At what strain along [010] under uniaxial stress does the volume per atom of Mo4Te2Se5S (Pm) come to 20.07 Å³, within a tolerance of 0.01 Å³? Calculations with PBE+D3(BJ) in GPAW 26.7.0 are used to find out. Calculations for this entry are available only at -2.25, -1.5, -0.75 and 0 %.

Starting at 0 %, the calculation gives 20.36 Å³. So far the result is too high. It is known that stretching a crystal usually gives it more volume, so −0.75 % is the natural next step, and it gives 20.27 Å³. Taking a straight line through the previous two runs, the target falls at about −2.42 %, and the closest setting that can be used, −2.25 %, produces 20.07 Å³. This meets the target of 20.07 Å³ within the tolerance, and the search is complete.